### A search of crystals that contain phosphorus for a specified mean nearest-neighbour distance

We screen 12 crystals that contain phosphorus for a mean nearest-neighbour distance of 2.2151 Å, allowing 0.0200 Å, with sequential SevenNet-l3i5 calculations in SevenNet. For every candidate, the mean atomic mass is already known and appears in the table below.

```
candidate	structure	mean atomic mass (u)
Al2PN	R3m	24.7
Ga4In2Sb4AsP	Pm	91.8
Ba4Mg2P3Cl3	C2/m	66.4
AlGa6As5P2	Cm	63.0
MoP	NiAs type	63.5
Na3P	P6_3/mmc	25.0
MnCoP	Pnma	48.3
Cd2PCl	R3m	72.8
BP	WC type	20.9
Ge3P4	I-43d	48.8
GaInSbP	Cm	84.3
Ni3Sb2PCl	C2	69.4
```

We select candidates using earlier results for crystals that contain phosphorus, in which a higher mean atomic mass mostly accompanies a larger mean nearest-neighbour distance.

1. We start with Ni3Sb2PCl and obtain a mean nearest-neighbour distance of 2.3010 Å.
2. This is too high, so we turn to a crystal with a lower mean atomic mass: MoP, with a mean atomic mass of 63.5 u, gives 2.4649 Å.
3. The result for MoP moves away from the target, against the rule of thumb, so the mean atomic mass is not all that counts. We continue the search. A lower mean atomic mass should lower the result, so we calculate Ge3P4, with 48.8 u, and find 2.3694 Å.
4. A straight line through the last two results puts the target at a mean atomic mass of about 25.0 u. Of the remaining candidates, Na3P comes closest (25.0 u) and gives 2.8851 Å.
5. Against expectation, the result for Na3P is further from the target, so the mean atomic mass gives only partial guidance. We keep searching. Since the result is too high, the next candidate has a lower mean atomic mass. BP (20.9 u) gives 2.2149 Å.

With this result inside the tolerance, the search identifies this crystal and concludes after five runs.